We next determine the biaxial strain in the (010) plane that gives BN (Fmm2) a minimum optical phonon frequency of 634.6 cm⁻¹, within 2.0 cm⁻¹, through a series of GFN1-xTB calculations in tblite 0.8.0. Runs are available at -1.5, -0.75, 0, +0.75 and +1.5 % and at no other settings.

Our first calculation was done at -1.5 %. It yields 614.8 cm⁻¹. Because the first run was already at a limit of the range and came out too low, the remaining choices all fall on one side. -0.75 % was next in line and produced 625.8 cm⁻¹. From a straight line through the last pair of results, the target should be reached near -0.15 %. The nearest setting available to us is 0 %, and it yields 635.2 cm⁻¹. This meets the target of 634.6 cm⁻¹ within the tolerance, which concludes the search.

The runs are gathered below, in the same order in which they were performed.

| strain (%) | min. optical phonon at Γ (cm⁻¹) |
|---|---|
| -1.5 | 614.8 |
| -0.75 | 625.8 |
| 0 | 635.2 |